Which biaxial strain in the (100) plane gives TaNbV2O10 (Pm) an effective electron mass of 1.28 mₑ, within 0.01 mₑ? This is found by calculation, with PBE in VASP. The available settings are -0.5, 0, +0.5 and +1 %, and no others.

The search begins at 0 %, which gives 1.34 mₑ. That is too high, and one run does not show which way to go. A second run at -0.5 % gives 1.37 mₑ.

Drawing a straight line through the last two results puts the target near +1.00 %. At +1 %, the nearest available, the value is 1.28 mₑ. Target met. +1 % gives 1.28 mₑ, after three runs in all.